At which number of layers does MoS2 (P6_3/mmc) have a band gap of 1.900 eV? A deviation of up to 0.010 eV is accepted. The search uses non-SCC DFTB+LJ calculations run in DFTB+. The geometries come from a prior relaxation with rev-vdW-DF2. Only the settings 1, 2, 3 and 4 layers are available for runs.

Run 1: 2 layers. Result: 1.937 eV. This is above the target. A second point is needed to see the trend. It is taken at 4 layers and gives 1.859 eV. The target is bracketed by 2 layers and 4 layers. A run at 3 layers follows. It gives 1.894 eV. This value is within the tolerance around the target of 1.900 eV. The search is complete after three runs.